Finding the biaxial strain in its plane that gives CdBr2 (single layer) a target maximum zone-centre phonon frequency without LO shift

The task is to find the biaxial strain in its plane at which the maximum zone-centre phonon frequency without LO shift of CdBr2 (single layer) reaches 176.7 cm⁻¹, within 0.5 cm⁻¹. Each run is a PBE calculation in CP2K. Calculations can be performed at -0.75, 0, +0.75 and +1.5 % only.

The first run, at 0 %, gives 173.4 cm⁻¹. The result lies below the target. To find the direction, a second run at +0.75 % is needed, and it gives 170.4 cm⁻¹. A straight line through the last two runs reaches the target at about -0.82 %. The nearest available setting is -0.75 %, which gives 176.5 cm⁻¹. This value is close enough to the target, and the search stops here.